**Tuning the mean nearest-neighbour distance of TiO2 (I4_1/amd) by strain along [100] under uniaxial stress**

The aim was to find the strain along [100] under uniaxial stress at which TiO2 (I4_1/amd) has a mean nearest-neighbour distance of 1.937 Å, to within 0.001 Å, using PBEsol calculations in CP2K. The available runs are restricted to -0.75, 0, +0.75 and +1.5 %, and intermediate settings were not computed.

A first calculation at 0 % yields 1.932 Å. It is known that stretching a crystal usually moves its atoms apart. As the value so far is too low, the search turned to +1.5 %, where the result was 1.937 Å. This is within the tolerance, which ends the search after two runs.